The isotropic strain is varied until the band gap of InP (zinc blende) comes to 0.92 eV, within 0.02 eV. The runs use PBEsol in the unnamed code. The available settings are -3, -2.5, -2, -1.5, -1, -0.5, 0, +0.5, +1, +1.5, +2 and +2.5 %, and no others can be run.

The search starts at -1.5 %. The result is 0.81 eV. That is too low. One run does not show which way to go, so a second run is made at -0.5 %. It gives 0.65 eV. By a linear estimate from the last two runs, the target lies at about -2.19 %. The next run uses the nearest setting, -2 %, and gives 0.89 eV. The direction was right, but the step was too short. Going further to -2.5 % gives 0.97 eV. The target of 0.92 eV falls between two neighbouring settings, -2.5 % and -2 %. Neither result is close enough. The closer of the two is -2 %, which gives 0.89 eV. Drawing a straight line between the results, the target corresponds to about -2.19 %.